# Finding the strain along [001] under uniaxial stress that gives As2H2C9S2Cl2 (P-1) a chosen minimum direct gap

The target is a minimum direct gap of 1.501 eV for As2H2C9S2Cl2 (P-1). A deviation of up to 0.006 eV is acceptable. We change the strain along [001] under uniaxial stress and calculate with HSE12s+SOC in the unnamed code. Keep in mind how the structures were prepared. They were relaxed earlier with r2SCAN+D3(BJ). Keep in mind that only a few settings are available. They are -3, -1.5, 0, +1.5 and +3 %.

Our starting point is +1.5 %. There the calculation gives 1.513 eV.

The target is lower than this. With only one run, the direction is unknown. So we also calculate at 0 %, which yields 1.482 eV. No setting hits the target this time. The neighbours 0 % and +1.5 % give results on either side of 1.501 eV. Neither is within the tolerance. The nearer one is +1.5 %, at 1.513 eV. If we join the two results with a straight line, it reaches the target at about +0.9 %.